# Data for LiGaSi (half-Heusler): volume per atom against share of Si replaced by Ge

Calculations with PET-OMat-S in UPET were used to determine the share of Si replaced by Ge at which the volume per atom of LiGaSi (half-Heusler) reaches 17.14 Å³, within 0.06 Å³. No settings other than 0, 25, 50, 75 and 100 % were considered in the calculations.

The search is started at 50 %, where 17.43 Å³ is obtained.

This is too high, and the direction cannot be told from one run, so a second run is made at 25 %, giving 17.17 Å³.

The target 17.14 Å³ is thereby reached within the tolerance, and no further runs were made.